Adjusting the share of Mg replaced by Ba until MgS (rock salt) has the required longitudinal speed of sound

The question is which share of Mg replaced by Ba gives MgS (rock salt) a longitudinal speed of sound of 4.59 km/s, to within 0.10 km/s. I answered it with PBEsol calculations in VASP. Runs are only available at 0, 25, 50, 75 and 100 %.

A first run at 0 % gives 7.52 km/s.

The value from the first run, at the edge of the available settings, is too high. That leaves one direction only, and 25 % gives 5.95 km/s.

Drawing a straight line through the last two results gives about 47 %. At 50 %, the closest setting, the result is 5.12 km/s.

A straight line through the last two runs reaches the target at about 66 %. The nearest available setting is 75 %, which gives 4.62 km/s.

That is within the tolerance, so the search stops here.

The table lists every run from above in the order it was made.

```
share replaced (%)  longitudinal speed of sound (km/s)
0                                                 7.52
25                                                5.95
50                                                5.12
75                                                4.62
```